Here we search for the shear strain between [100] and [010] at which the band gap of ScAlGa2N4 (Pm) equals 2.73 eV to within 0.01 eV, using PBEsol in Quantum ESPRESSO. Calculations are only available at the following settings: 0, +2.25, +4.5 and +6.75 %.

Our first run is at 0 % and gives 2.76 eV.

A first run at the outermost setting gave a value that was too high. The only way to go from there is toward the other end, so we tried +2.25 % next and got 2.73 eV. That is inside the tolerance for a target of 2.73 eV, so we stop after two runs.